For Al2Ru (I4/mmm), the pressure that brings the maximum zone-centre phonon frequency without LO shift to 427 cm⁻¹ within 4 cm⁻¹ was sought through calculations with MACE-MPA-0 in MACE. Calculations can be performed only at the following settings: 0, 4, 8 and 12 GPa.

A first run was made at 0 GPa and gave 419 cm⁻¹. Since the first run, at the outermost setting, gave too low a value, only one direction was left open. Accordingly, 4 GPa was examined next, and 437 cm⁻¹ was obtained. The search was concluded without success. Neighbouring settings 0 GPa and 4 GPa give results on either side of 427 cm⁻¹, but outside the tolerance. A linear estimate puts the target at roughly 1.8 GPa, while the best available result is 419 cm⁻¹, for 0 GPa.